Selecting from crystals of three elements by mean nearest-neighbour distance

Which of 11 crystals of three elements has a mean nearest-neighbour distance of 1.9582 Å, within 0.0300 Å? We answer this one candidate at a time. Each calculation uses PBEsol in VASP 6.6.1.

The mean atomic mass is known for all candidates. The table gives it.

| candidate | structure | mean atomic mass (u) |
|---|---|---|
| SrTlHg2 | Heusler | 173.3 |
| Mn2Co2N | P4/mmm | 48.3 |
| AlCu2Pt | I-4m2 | 87.3 |
| ZrNi7Si8 | Cmmm | 45.4 |
| Cd6SeS5 | P3m1 | 76.1 |
| In3Ag5S4 | Cm | 84.3 |
| BaPS3 | P2_1/c | 52.9 |
| Sr2Cu3O5 | Immm | 44.6 |
| CrCdTe2 | Cm | 104.9 |
| CaGeN2 | R-3m | 35.2 |
| SrEuSi4 | I-4m2 | 58.7 |

Earlier results for crystals of three elements show a pattern. Those with a higher mean atomic mass mostly have a larger mean nearest-neighbour distance. This guides the choice. The first candidate is SrTlHg2. Its mean nearest-neighbour distance comes out as 3.2601 Å. The value is too high. We choose ZrNi7Si8, whose mean atomic mass is lower, at 45.4 u. It returns 2.4050 Å. Too high. The next candidate needs a lower mean atomic mass. We take CaGeN2, at 35.2 u. The result is 1.8786 Å. Draw a straight line through the last two points. It meets the target near a mean atomic mass of 36.7 u. Sr2Cu3O5 is closest, at 44.6 u, and yields 2.0714 Å. The search ends without a match. The results so far and the search rule place the wanted crystal at a mean atomic mass between 35.2 u and 44.6 u. None of the untried candidates lies in that range. The closest result is that of CaGeN2, at 1.8786 Å.